## Finding the pressure that gives Nb3Si (Pm-3n) the wanted density

We want the pressure that brings the density of Nb3Si (Pm-3n) to 7.87 g/cm³, allowing 0.02 g/cm³ either way. Calculations with PBE in Quantum ESPRESSO settle this. Calculations are only available at the following settings: 0, 2, 4, 6 and 8 GPa.

At 2 GPa, the first run gives 7.72 g/cm³.

The value so far is too low. Since pressure raises the density, the next setting to try is 6 GPa, which gave 7.88 g/cm³. That is inside the tolerance for a target of 7.87 g/cm³, so we stop after two runs.